The goal is a lattice parameter c of 3.6467 Å, within 0.0010 Å, for Ti3Co3Si2Ge (P-6). The setting to adjust is the share of Co replaced by Ni, and each run uses PBEsol in GPAW 26.7.0. Runs can only be set up at the following settings: 0, 33.3, 66.7 and 100 %.

A first calculation at 66.7 % yields 3.6527 Å. At this point the result is too high, but one run cannot show the direction. A second run at 100 % yields 3.6470 Å. This result lies within the tolerance, and the search ends here.